## Which biaxial strain in the (001) plane gives Ba2SnO4 (I4/mmm) the wanted minimum direct gap

Problem: at which biaxial strain in the (001) plane does the minimum direct gap of Ba2SnO4 (I4/mmm) reach 2.847 eV, within 0.009 eV? I answer this with PBE calculations in VASP. The settings available to me are -3.6, -2.4, -1.2 and 0 %, and nothing in between.

A first run at 0 % yields 2.731 eV. I began with the setting at the end of the range. The value there is too low, so the remaining candidates all lie on one side, and I continue with −1.2 %, which gives 2.789 eV. A linear estimate from the last two runs puts the target at about −2.4 %. I use the nearest setting, −2.4 %, and obtain 2.848 eV. This is within the tolerance, so the search ends here after three runs.